### Selecting from crystals of space group Amm2 by density

Among 14 crystals of space group Amm2, we look for a density of 5.75 g/cm³, allowing a tolerance of 0.30 g/cm³. The density is computed with PET-OMAD-S in UPET, one candidate at a time. The following table gives the mean atomic mass, which is known for all candidates.

```
candidate   mean atomic mass (u)
Zn3AlPt3Sn                   116
In4P3N                        71
VMoSi3Ge                      51
Ti4TaNbRu6                    89
ScBP2                         29
Ga4P3N                        48
InAuSn                       144
Zn4Te2SeS                     78
Hf3Nb5C2N6                    69
Si15C                         27
Ca2GaSi                       44
Si5Ge3                        45
SrZrO3                        45
Ti3Nb3Si4                     53
```

The choice of the next candidate follows a tendency seen in earlier results for crystals of space group Amm2, where a higher mean atomic mass mostly goes with a higher density.

The first candidate is Hf3Nb5C2N6, with a density of 10.43 g/cm³. Since the result is too high, the next candidate should have a lower mean atomic mass. We choose Si15C, with 27 u, and obtain 2.43 g/cm³. From the last two results, a linear estimate suggests a mean atomic mass of about 44 u. We therefore calculate Ca2GaSi, whose mean atomic mass of 44 u is the closest left, and obtain 3.05 g/cm³. The result lies below the target. Moving to a higher mean atomic mass, we calculate Ti3Nb3Si4 (mean atomic mass 53 u) and find 5.85 g/cm³. This value agrees with the target of 5.75 g/cm³ within the tolerance, so this crystal is the one looked for.